# Finding the strain along [010] under uniaxial stress at which TiO2 (C2/m) reaches a target mean nearest-neighbour distance

Using LAMMPS at the Buckingham level, I search for the strain along [010] under uniaxial stress that brings the mean nearest-neighbour distance of TiO2 (C2/m) to 1.8740 Å, with a tolerance of 0.0009 Å. Calculations were feasible at -3, -2, -1 and 0 % and at no other setting.

At -3 %, the first calculation yields 1.8715 Å. At this point my result was too low. It is known that stretching a crystal usually moves its atoms apart, so the next setting I chose was -2 %, and it yielded 1.8758 Å. No setting met the target. The target of 1.8740 Å lies between the results for -3 % and -2 %, which are neighbouring settings, but neither result is within the tolerance. The closest is -2 %, with 1.8758 Å. A linear interpolation between the two suggests the target would be reached at about -2.4 %.